**Which strain along [11-20] under uniaxial stress gives Sc2Hf2InN5 (R-3m) the volume per atom we want?**

I want the volume per atom of Sc2Hf2InN5 (R-3m) to come to 12.969 Å³, within 0.020 Å³, and I search for the strain along [11-20] under uniaxial stress that achieves this with PBE calculations in VASP. Runs are available at -2, -1, 0, +1 and +2 % and at no other setting.

The first calculation is at 0 %. It gives 13.126 Å³. The value so far is too high. Since stretching a crystal usually gives it more volume, I know which side to search on, and I try -1 % next. It gives 13.048 Å³. A straight line through the last two runs reaches the target at about -2.0 %. The nearest setting available is -2 %, and it gives 12.971 Å³. This meets the target of 12.969 Å³ within the tolerance, and the search stops.